At which pressure does the volume per atom of ZnIn2SnO6 (P-6m2) come to 12.79 Å³, give or take 0.06 Å³? We answer this with PBE runs in VASP. The available settings are limited to 0, 5, 10 and 15 GPa, and the answer must be sought among these.

Run 1 at 15 GPa gives 12.13 Å³. With the value too low and knowing that pressure lowers the volume per atom, we step over to 5 GPa. That run gives 12.82 Å³. Close enough to 12.79 Å³, so we're done. By interpolation between runs, 12.79 Å³ exactly would sit at about 5.43 GPa.